How the pressure can be chosen to give LiBr (wurtzite) a set density

Our aim is to find the pressure at which LiBr (wurtzite) has a density of 3.284 g/cm³, within 0.030 g/cm³. To this end we carry out a series of optB88-vdW calculations in SIESTA. The calculations, however, can be carried out only at 0, 1.5, 3 and 4.5 GPa, so any answer has to come from among these settings.

The search opens with a run at 0 GPa, which gives 2.795 g/cm³. So far the result is too low. Physics tells us that pressure raises the density, and following that hint we move to 3 GPa, where the value comes out at 3.159 g/cm³.

The straight line through the two most recent runs crosses the target at about 4.0 GPa. Taking the closest available setting, 4.5 GPa, we find 3.301 g/cm³. This meets the target of 3.284 g/cm³ within the tolerance, which brings the search to an end.

The following table brings together the runs from the preceding discussion, arranged in the order in which they were done.

```
pressure (GPa)  density (g/cm³)
0                         2.795
3                         3.159
4.5                       3.301
```